The aim is to find the strain along [0001] under uniaxial stress at which the band gap of LuSc3Al2Ga2O12 (R3) comes to 4.31 eV, within 0.02 eV, using PBE calculations in VASP 6.6.1. Calculations can be carried out only at the following settings: -1.2, 0, +1.2 and +2.4 %.

The search starts at +1.2 %, which gives 4.25 eV. Too low so far. With only one run the direction is unknown, so 0 % is tried next and gives 4.34 eV. Between the neighbouring settings 0 % and +1.2 % lies the target of 4.31 eV, but neither result is within the tolerance. The nearest result belongs to 0 %, at 4.34 eV. Interpolating linearly between the two gives about +0.4 % as the point where the target would be reached.